This section determines the biaxial strain in the (001) plane for which FeCoTeSe (Pmm2) has a density of 6.88 g/cm³, with a tolerance of 0.01 g/cm³. The calculations were done with VASP at the rev-vdW-DF2 level. Permitted settings for the runs: -2.25, -1.5, -0.75 and 0 %.

The first run, at 0 %, gives 6.82 g/cm³. The current result is too low. Since stretching a crystal usually lowers its density, the next run uses -0.75 %, on the side this indicates. It gives 6.88 g/cm³. The result is within the tolerance, so no further runs are needed. Total: two runs.